Candidate search by density across crystals of three elements

Target: a density of 8.169 g/cm³, within 0.300 g/cm³, among 14 crystals of three elements. Each candidate is calculated in turn with SevenNet-l3i5 in SevenNet 0.13.0.

Listed below is the mean atomic mass of each candidate, known in advance.

| candidate | mean atomic mass (u) |
|---|---|
| ZnSnO3 (Cm) | 46 |
| Hf4CrN5 (I4/m) | 84 |
| InBO3 (R-3c) | 35 |
| Sc2BN3 (P-3m1) | 24 |
| Sr2Cd5Cu5 (P-6m2) | 88 |
| MgSiAs2 (Pna2_1) | 51 |
| TaWMo2 (P2/m) | 139 |
| LaLuO3 (Pnma) | 72 |
| Zr3Hf2O10 (C2/m) | 53 |
| CoNiSi4 (Pmmn) | 38 |
| AlCoCu2 (Cmmm) | 53 |
| In2SbP (R3m) | 96 |
| Cs2Pb3Bi (R-3m) | 183 |
| MnNiSb (I-4m2) | 78 |

Within crystals of three elements, the mean atomic mass and the density have tended to rise together: those with a higher mean atomic mass mostly have a higher density. This informs the choice. Starting with AlCoCu2 gives a density of 7.229 g/cm³. That is too low, so a crystal with a higher mean atomic mass is next: LaLuO3, with a mean atomic mass of 72 u. It gives 8.165 g/cm³. The crystal meets the requirement, so no further candidates are checked. Total: two runs.